**Selecting from crystals that contain gallium by elastic constant C33**

Which of 13 crystals that contain gallium reaches an elastic constant C33 of 513.27 GPa, within 20.00 GPa? We answer this with AM05 in SIESTA, calculating one candidate at a time.

From earlier calculations, the mean nearest-neighbour distance of every candidate is known:

```json
[
  {"candidate": "AlGaSbAs", "structure": "P3m1", "mean nearest-neighbour distance (Å)": 2.525},
  {"candidate": "Ga2CdS4", "structure": "I-4", "mean nearest-neighbour distance (Å)": 2.341},
  {"candidate": "Sc2GaInO6", "structure": "R-3", "mean nearest-neighbour distance (Å)": 2.046},
  {"candidate": "GaBP2", "structure": "P-4m2", "mean nearest-neighbour distance (Å)": 2.114},
  {"candidate": "Rb2GaInSe4", "structure": "I-42m", "mean nearest-neighbour distance (Å)": 2.738},
  {"candidate": "GaCuO2", "structure": "R-3m", "mean nearest-neighbour distance (Å)": 1.887},
  {"candidate": "GaN", "structure": "wurtzite", "mean nearest-neighbour distance (Å)": 1.953},
  {"candidate": "Mg2GaAgTe4", "structure": "I-42m", "mean nearest-neighbour distance (Å)": 2.703},
  {"candidate": "GaCuBTe4", "structure": "I-4", "mean nearest-neighbour distance (Å)": 2.389},
  {"candidate": "GaAlAs2", "structure": "R3m", "mean nearest-neighbour distance (Å)": 2.472},
  {"candidate": "GaAlAs2", "structure": "P-4m2", "mean nearest-neighbour distance (Å)": 2.467},
  {"candidate": "ScGaN2", "structure": "R-3m", "mean nearest-neighbour distance (Å)": 2.171},
  {"candidate": "GaBN2", "structure": "P-4m2", "mean nearest-neighbour distance (Å)": 1.708}
]
```

Earlier results for crystals that contain gallium show that those with a larger mean nearest-neighbour distance mostly have a lower elastic constant C33. This guides the choice among the candidates. First, we calculate ScGaN2 and obtain 420.64 GPa. The result falls short of the target. We pick Sc2GaInO6, with a smaller mean nearest-neighbour distance of 2.046 Å, and obtain 195.43 GPa. With Sc2GaInO6, the value moves away from the target, which shows that the mean nearest-neighbour distance is not the only factor at work. Since the value is too low, we move to a smaller mean nearest-neighbour distance and calculate GaBN2 (1.708 Å), which yields 497.62 GPa. The result falls within the tolerance of the target, so this crystal is the one sought, found after three runs.